Here we search 8 films with (11-20) faces that contain sulfur for an electron affinity of 4.8 eV. The tolerance is 0.1 eV. We calculate one candidate after the other with LDA in CP2K 2026.2. The structures used here come from an earlier relaxation with PBE. First, the band gap of every candidate. Earlier calculations give these values:

| candidate | crystal structure | film | band gap (eV) |
|---|---|---|---|
| ZnCdSeS(11-20) | P3m1 | 6.1 Å | 1.895 |
| ZnHg4S5(11-20) | R3m | 4.2 Å | 1.427 |
| Cd3SeS2(11-20) | P3m1 | 4.3 Å | 1.994 |
| Zn5Te2Se2S(11-20) | R3m | 4.1 Å | 2.477 |
| ZnS(11-20) | R3m | 7.7 Å | 2.405 |
| Zn2Hg2TeSe2S(11-20) | R3m | 10.7 Å | 0.762 |
| ZnCdHgS3(11-20) | P3m1 | 6.1 Å | 1.466 |
| Al4TeC2S(11-20) | – | 7 Å, S at the surface | 1.005 |

Among films with (11-20) faces that contain sulfur, a larger band gap mostly goes with a smaller electron affinity, according to earlier results. That helps us pick the next candidate.

1. Our first calculation is for Cd3SeS2(11-20). It gives 4.1 eV.
2. This is too low, so we go to a crystal with a smaller band gap. That is Al4TeC2S(11-20), with 1.005 eV. Its result is 4.1 eV.
3. The result is too low. We move to a smaller band gap and take Zn2Hg2TeSe2S(11-20) (0.762 eV). It gives 4.8 eV.

So the search ends here, after three runs. This is the crystal we wanted.